At what strain along [110] under uniaxial stress would the volume per atom of LaFeSi (P4/nmm) reach 20.17 Å³, within 0.01 Å³? Calculations with r2SCAN in the unnamed plane-wave code were used to find out. Only a fixed set of settings was available for the simulations: -1, -0.5, 0, +0.5 and +1 %.

The first run, at 0 %, gave 20.10 Å³.

The value so far was too low. Since stretching a crystal usually gives it more volume, the next run used +1 %, which gave 20.16 Å³. With that, the target of 20.17 Å³ was met, and the search stopped.